Which of the crystals that contain tin has the wanted elastic constant C13

Using SevenNet-l3i5 in SevenNet 0.13.0, we calculate the elastic constant C13 of 16 crystals that contain tin one by one until one reaches 120.43 GPa, within 5.00 GPa. Previous calculations provide the volume per atom of each candidate. They are listed in the table below.

```
candidate          volume per atom (Å³)
GeSnTe2 (P4/mmm)                   30.2
ZnSnO3 (R32)                       11.9
GeSn2N4 (I-42d)                    13.0
GeSnSe2 (P4/mmm)                   25.5
CuAu5Sn6 (P-3m1)                   23.1
NiCu2AuSn4 (P3m1)                  19.7
GeSnS2 (P4/mmm)                    22.7
Cu2HgSnSe4 (I-4)                   25.5
TiSnC2 (R-3m)                      11.7
Ti4Cr2AlSn (R-3m)                  15.8
Si6SnPb (P-42m)                    25.1
Cu3AuSn4 (P-3m1)                   20.3
GeSnPbC (P3m1)                     22.8
Co2NiSn (P4/mmm)                   13.1
HfSi2SnO8 (I-4m2)                  11.0
Cu6AuSn (P4/mmm)                   13.9
```

To choose among the candidates, we use what earlier results for crystals that contain tin show: a larger volume per atom mostly comes with a lower elastic constant C13.

For ZnSnO3, the first candidate, the calculated elastic constant C13 is 95.24 GPa.

The result falls short, and the next choice is HfSi2SnO8, whose volume per atom of 11.0 Å³ is smaller. It yields 140.37 GPa.

That is too high, so the next candidate has a larger volume per atom: TiSnC2, with 11.7 Å³. It gives 123.61 GPa.

This crystal meets the target of 120.43 GPa, and the search stops after three runs.